At which pressure does the mean nearest-neighbour distance of Cd2Ag4GeSnS8 (Pm) come to 2.35 Å, within 0.01 Å? This is determined with PET-MAD-S 1.6 in UPET 0.3.1. No settings other than 0, 1.5, 3 and 4.5 GPa were considered in the runs.

At 3 GPa, the first run yields 2.37 Å.

The result is too high, and pressure usually brings the atoms closer together. The next setting is therefore 4.5 GPa, for which 2.35 Å is obtained.

With 2.35 Å at 4.5 GPa, the target is reached, and the search is completed after two runs.